**Which thickness of a film with (100) faces gives Al5As4P (I-4) the electron affinity we want?**

Using LDA in CP2K, I look for the thickness of a film with (100) faces at which the electron affinity of Al5As4P (I-4) equals 4.48 eV, within 0.01 eV. For the structures themselves I relied on a prior relaxation with PBEsol. Keep in mind that the calculations cover just 4.5, 8.9, 13.4 and 17.8 Å. Values in between were not computed.

I begin with 8.9 Å, which yields 4.66 eV. The value is above the target. With a single run I cannot tell the direction, so I try 17.8 Å next and get 4.45 eV.

With the target between the results at 8.9 Å and 17.8 Å, I go to 13.4 Å next and obtain 4.48 eV. The result lies within the tolerance, so I am done after three runs.

The table below lists all the runs I have just described, in the order in which I made them.

| thickness (Å) | electron affinity (eV) |
|---|---|
| 8.9 | 4.66 |
| 17.8 | 4.45 |
| 13.4 | 4.48 |